Using r2SCAN in VASP 6.6.1, the density of states near the Fermi level is calculated for one candidate after another, in order to find which of 12 crystals of space group P-3m1 that contain tantalum reaches 1.345 states/eV per atom within 0.030 states/eV per atom.

The table below lists the volume per atom of each candidate, as obtained in earlier calculations.

```
candidate  volume per atom (Å³)
ZrTa2N3                   11.09
TiTa                      17.91
Ta2NbC3                   11.19
Ti4Ta2CN                  14.09
ScTa                      20.68
TiTa2C3                   10.84
Ta2VC3                    10.47
Ta2MoC3                   10.90
TaWN2                     10.39
TaW2                      16.52
TaNbN2                    10.82
Ta2CrC3                   10.53
```

Since earlier results for crystals of space group P-3m1 that contain tantalum show that a larger volume per atom mostly accompanies a higher density of states near the Fermi level, this relation serves as a guide in choosing among the candidates.

For Ti4Ta2CN, the first candidate, the calculation gives 0.944 states/eV per atom.

As the value falls short of the target, the next candidate should have a larger volume per atom. This is TiTa, at 17.91 Å³, which gives 1.334 states/eV per atom.

The search is thus complete: this crystal meets the requirement within the tolerance.